Which of these 8 crystals of space group R3m has a band gap of 4.6 eV, give or take 0.2 eV? We go through them one by one, computing the band gap with HSE06 in VASP. Each candidate's mean atomic mass is already available, as listed here:

| candidate | mean atomic mass (u) |
|---|---|
| SnSe2 | 92.2 |
| RbBr | 82.7 |
| PbS | 119.6 |
| NaI | 74.9 |
| SiTe2 | 94.4 |
| SnS2 | 60.9 |
| CsCl | 84.2 |
| KBr | 59.5 |

What guides the choice is a trend in earlier results for crystals of space group R3m: where the mean atomic mass is higher, the band gap is mostly smaller. Our first pick is KBr. It comes out at 5.5 eV. We're above the target, so we pick NaI, whose mean atomic mass of 74.9 u is higher. That gives 4.6 eV. With that result, close to 4.6 eV, this crystal is the one the search was looking for.